## Finding the biaxial strain in the (110) plane that gives PbBi (P4/mmm) a desired Fermi velocity

This section seeks the biaxial strain in the (110) plane at which PbBi (P4/mmm) attains a Fermi velocity of 10.815 ×10⁵ m/s, to within 0.040 ×10⁵ m/s, using PW91 as implemented in PySCF. The crystal structures used in these calculations had previously been relaxed with PBE. Calculations are available only at -3, -2, -1 and 0 %, so the answer can be given only in terms of these settings.

A first calculation at 0 % gives a value of 11.248 ×10⁵ m/s. The opening run used a setting at the limit of the range, and its value turned out to be too high. This left only one side of the range open, so the search moved on to -1 %, where the value was 11.141 ×10⁵ m/s. The change went the right way without going far enough, so a run further along, at -2 %, follows. It gives 10.904 ×10⁵ m/s. Continuing in the same direction, since the last step did not go far enough, the next run at -3 % gives 10.689 ×10⁵ m/s. Since the target of 10.815 ×10⁵ m/s falls between the results at -3 % and -2 %, two adjacent settings, and neither is within the tolerance, the search concludes without a match. The nearer of the two is -2 %, which gave 10.904 ×10⁵ m/s, and a linear interpolation suggests that the target would be reached near -2.4 %.